Matching a required effective hole mass within a set of crystals that contain sodium

Out of 8 crystals that contain sodium, the search looks for one with an effective hole mass of 0.750 mₑ ± 0.040 mₑ. Each candidate is calculated in turn with PBEsol+D3(BJ) in GPAW 26.7.0. Prior to these calculations, all structures had been relaxed using PBEsol. Values of minimum direct gap from earlier calculations are available for all candidates and are shown here.

```
candidate,structure,minimum direct gap (eV)
NaN3,C2/m,4.33
NaLaMg4Sb4,P2/m,0.52
NaLiH4N2,Fdd2,2.19
NaLaMg4Bi4,P2/m,0.49
NaLaMg4P4,P2/m,0.92
Na6AsPSe4S4,P1,0.97
NaLaMg4As4,P2/m,0.83
NaLiSe2,P6_3/mmc,0.48
```

The choice of candidate is guided by earlier results for crystals that contain sodium: where the minimum direct gap is larger, the effective hole mass is mostly larger as well. Calculated first, NaLaMg4As4 has an effective hole mass of 0.270 mₑ. This result is too low. A crystal with a larger minimum direct gap is therefore next. This is NaLiH4N2, with a minimum direct gap of 2.19 eV. It gives 1.160 mₑ. To bring the result down, a crystal with a smaller minimum direct gap is chosen, namely Na6AsPSe4S4 at 0.97 eV, and it yields 0.836 mₑ. As the result exceeds the target, the next candidate should have a smaller minimum direct gap. NaLaMg4P4, with 0.92 eV, yields 0.358 mₑ. The search ended without a match. Taken together, the results so far and the search rule place the wanted crystal at a minimum direct gap between 0.92 eV and 0.97 eV, but none of the untried candidates falls in that range. The closest result was that of Na6AsPSe4S4, at 0.836 mₑ.